**Selecting one of the crystals of space group Pmm2 by maximum zone-centre phonon frequency without LO shift**

I looked among 12 crystals of space group Pmm2 for a maximum zone-centre phonon frequency without LO shift of 650.47 cm⁻¹, within 20.00 cm⁻¹. The maximum zone-centre phonon frequency without LO shift was calculated for one candidate after another, with SevenNet-l3i5 in SevenNet 0.13.0. Values of the volume per atom from earlier calculations are available for all candidates. They are listed here.

<table>
<tr><th>candidate</th><th>volume per atom (Å³)</th></tr>
<tr><td>Ni3Pd3Sn2</td><td>15.0</td></tr>
<tr><td>TiGe2SnO6</td><td>14.2</td></tr>
<tr><td>MgHgTeSe</td><td>32.3</td></tr>
<tr><td>Pt4PbBi2Sb</td><td>23.0</td></tr>
<tr><td>HfTiW2Si4</td><td>15.7</td></tr>
<tr><td>AlGaIn2Sb4</td><td>33.2</td></tr>
<tr><td>CaZr2PbO6</td><td>15.0</td></tr>
<tr><td>HfTiNb2O8</td><td>11.0</td></tr>
<tr><td>BaZr2PbO6</td><td>15.4</td></tr>
<tr><td>Al4Co2NiIr</td><td>12.4</td></tr>
<tr><td>Al3GaSb2As2</td><td>27.1</td></tr>
<tr><td>AlBiAsP</td><td>28.2</td></tr>
</table>

I relied on a trend seen in earlier results for crystals of space group Pmm2: where the volume per atom is larger, the maximum zone-centre phonon frequency without LO shift mostly falls.

I started with Al3GaSb2As2, which gives 337.13 cm⁻¹.

Too low, so I looked for a smaller volume per atom and took HfTiW2Si4 (15.7 Å³). The result is 386.13 cm⁻¹.

Since the result is too low, the next candidate has a smaller volume per atom. I chose HfTiNb2O8 (11.0 Å³), which gives 656.31 cm⁻¹.

So this is the crystal that the search was meant to find, reached after three runs.